This section describes a search for the pressure that brings the minimum direct gap of MgZnO2 (P3m1) to 1.87 eV, within 0.02 eV. All runs use PBEsol in Quantum ESPRESSO. Calculations are available only at the following settings: 0, 2.5, 5 and 10 GPa.

At 0 GPa, the starting point, the calculation returns 1.73 eV.

At the extreme setting used first, the computed value is too low. The remaining settings lie on a single side, and 2.5 GPa is taken next. It gives 1.77 eV.

Fitting a straight line to the two most recent runs gives an estimate of about 8.8 GPa. The nearest setting that can be used is 10 GPa, where the result is 1.90 eV.

Since the results at 2.5 GPa and 10 GPa bracket the target, a run at the intermediate setting 5 GPa follows, yielding 1.82 eV.

The target of 1.87 eV lies between the results for 5 GPa and 10 GPa, which are neighbouring settings, but neither result is within the tolerance. The closer of the two is 10 GPa, with 1.90 eV. Linear interpolation between the two results places the target at about 8.1 GPa.